### Tuning the volume per atom of YPtBi (half-Heusler) by share of Y replaced by Sc

Target: a volume per atom of 23.82 Å³ for YPtBi (half-Heusler), within 0.10 Å³. Setting varied: share of Y replaced by Sc. Method: PET-OMat-S in UPET. The data set covers 0, 25, 50, 75 and 100 % and no other settings.

The first run, at 100 %, gives 23.20 Å³.

The first result, from an end setting, was too low. Settings on one side are all that is left. We try 75 % next. The result is 23.84 Å³. This is close enough to 23.82 Å³. The search is complete.